The question here is which share of In replaced by Al gives In4SbAs2P (Cmmm) a density of states near the Fermi level of 0.344 states/eV per atom, within 0.007 states/eV per atom. I calculated it with r2SCAN in the unnamed plane-wave code. Runs are possible at 0, 25, 50, 75 and 100 % and at no other settings.

I started at 0 %, which gives 0.458 states/eV per atom. Since the starting setting was already an extreme one and the result was too high, I could only move in one direction. The next run, with 25 %, gives 0.432 states/eV per atom.

That step went the right way but not far enough, so I went further, to 75 %. It gives 0.345 states/eV per atom. This meets the target of 0.344 states/eV per atom within the tolerance, and I stopped after three runs.